### Finding a target mean nearest-neighbour distance among crystals that contain zirconium

The task is to find, among 14 crystals that contain zirconium, one with a mean nearest-neighbour distance of 2.4760 Å, within 0.0300 Å. Candidates are calculated one by one with WC in SIESTA 5.4.2. The table gives the mean atomic mass, known for all candidates.

| candidate | structure | mean atomic mass (u) |
|---|---|---|
| Zr2V3Mn | R-3m | 65 |
| ZrHfSi2O8 | I-4m2 | 38 |
| Zr2V3Fe | R-3m | 65 |
| ZrTaC2 | P4/mmm | 74 |
| ZrNbN2 | Imma | 53 |
| Zr4Sn2CN | P-3m1 | 79 |
| ZrHfO4 | Pban | 56 |
| Zr2HfTiS6O2 | C2 | 53 |
| Zr2HfVS8 | C222 | 56 |
| Zr2HfTiSO7 | C2 | 46 |
| Zr6AlSiC4 | P-6m2 | 54 |
| ZrO2 | I4/m | 41 |
| SrZrO3 | R3m | 45 |
| SrCaZr2O6 | Cmmm | 41 |

Among crystals that contain zirconium, earlier results link the two properties. When the mean atomic mass is higher, the mean nearest-neighbour distance is mostly larger. The choice follows this. The search begins with SrCaZr2O6, whose mean nearest-neighbour distance is 2.1713 Å. The last result is too low. So a crystal with a higher mean atomic mass is next: ZrHfO4, with 56 u. It gives 2.0564 Å. With ZrHfO4 the result got worse, not better. So the mean atomic mass is not the whole story. The search continues. Since the result is too low, the next candidate has a higher mean atomic mass. This is Zr4Sn2CN, with 79 u. Its result: 2.4815 Å. The result is within the tolerance. The search ends with this crystal.